Crystals of space group C2/m: locating a crystal with a prescribed effective hole mass

Among 15 crystals of space group C2/m, the aim was to find one with an effective hole mass of 1.911 mₑ within 0.080 mₑ. The effective hole mass was calculated for one candidate at a time with PBE in CP2K. The geometries used here were taken from earlier relaxations with PBEsol.

The minimum direct gap of each candidate, known from earlier calculations, is listed below.

| candidate | minimum direct gap (eV) |
|---|---|
| Sc2AlGaN4 | 1.65 |
| Sc2GaBiN4 | 1.77 |
| ZrHfSi2Ge4O16 | 1.68 |
| Nb2O5 | 2.87 |
| TiO2 | 2.95 |
| GaBiO3 | 1.96 |
| LuY5Ta2O14 | 3.53 |
| Zr2TiSiO8 | 1.50 |
| Zr2HfTiO8 | 2.48 |
| Mg4ZnO5 | 3.82 |
| Y2Si2O7 | 4.99 |
| Sc4InN5 | 1.35 |
| Ru3OsAs8 | 0.68 |
| WSn2O5 | 2.63 |
| HfGeO4 | 3.80 |

Among crystals of space group C2/m, earlier results showed that the effective hole mass was mostly larger where the minimum direct gap was larger, and candidates were chosen accordingly.

For Sc2GaBiN4, the first crystal calculated, the result was 0.499 mₑ. The result was too low, so a crystal with a larger minimum direct gap was chosen next: LuY5Ta2O14, with a minimum direct gap of 3.53 eV. It gave 2.241 mₑ. From the last two results, a straight line indicated a minimum direct gap of about 3.20 eV. Of the crystals not yet calculated, TiO2 (2.95 eV) was closest and gave 3.767 mₑ. The result for TiO2 moved away from the target, against the rule of thumb, so the minimum direct gap did not determine the outcome by itself. The search continued. As the last result was too high, the search moved to a smaller minimum direct gap and took GaBiO3 (1.96 eV), giving 1.901 mₑ. This crystal met the requirement, and the search ended after four runs.